### Searching films with (10-10) faces for a target surface energy

The goal is to find, among 8 films with (10-10) faces, one with a surface energy of 1.67 J/m² ± 0.08 J/m². Each candidate is calculated with SevenNet-0 in SevenNet.

Previous calculations provide the mean nearest-neighbour distance of every candidate, as listed below.

```
candidate       crystal structure    film  mean nearest-neighbour distance (Å)
Zr2CN(10-10)                 R-3m   4.7 Å                                2.125
Zr2HfN3(10-10)              P-3m1   8.3 Å                                2.166
MnBi(10-10)             NiAs type  14.9 Å                                2.846
GaAs(10-10)              wurtzite  13.8 Å                                2.462
AlCo(10-10)                  R-3m   4.7 Å                                2.420
FeNi(10-10)                  R-3m   4.3 Å                                2.418
ZrAlNi(10-10)               P-62m  17.9 Å                                2.570
W2Mo(10-10)             CdI2 type  11.6 Å                                2.532
```

Earlier results for films with (10-10) faces show that those with a larger mean nearest-neighbour distance mostly have a lower surface energy. This guides the choice of the next candidate.

We start with W2Mo(10-10). Its surface energy comes out as 4.41 J/m². Since the value is too high, we choose MnBi(10-10), whose mean nearest-neighbour distance is larger at 2.846 Å. The result is 0.61 J/m². The value falls short. ZrAlNi(10-10), with a smaller mean nearest-neighbour distance of 2.570 Å, is tried next and gives 1.71 J/m². It is the crystal that was looked for, found after three runs.